Finding the strain along [001] under uniaxial stress that gives Sr3P4 (Fdd2) a wanted density

The question here concerns Sr3P4 (Fdd2): what strain along [001] under uniaxial stress brings its density to 3.634 g/cm³, give or take 0.005 g/cm³? Calculations with PET-OMAD-S, carried out in UPET 0.3.1, provide the answer. In answering it, we can draw only on calculations at 0, +1.5, +3 and +4.5 %, the settings at which runs are possible.

A first calculation at 0 % returns 3.663 g/cm³. The result up to this point is too high. It is known that stretching a crystal usually lowers its density, so the setting has to be shifted accordingly, and with +1.5 % the calculation gives 3.633 g/cm³.

With this result inside the tolerance, the search stops, having taken two runs in total. An interpolation between the runs places the setting for exactly 3.634 g/cm³ at about +1.45 %.